Ag3SbS3 (R3c): density against pressure

Which pressure gives Ag3SbS3 (R3c) a density of 5.677 g/cm³, within 0.020 g/cm³? This is found by calculation, with PET-OMat-S in UPET. Runs are possible only at 0, 0.5, 1, 1.5 and 2 GPa.

The first run, at 0 GPa, gives 5.446 g/cm³. So far the result is too low. It is known that pressure raises the density. The search therefore moves to 0.5 GPa, which gives 5.569 g/cm³. The last two runs, joined by a straight line, point to about 0.94 GPa. The run is made at 1 GPa, the nearest setting, and gives 5.678 g/cm³. The result is within the tolerance. The search is complete after three runs.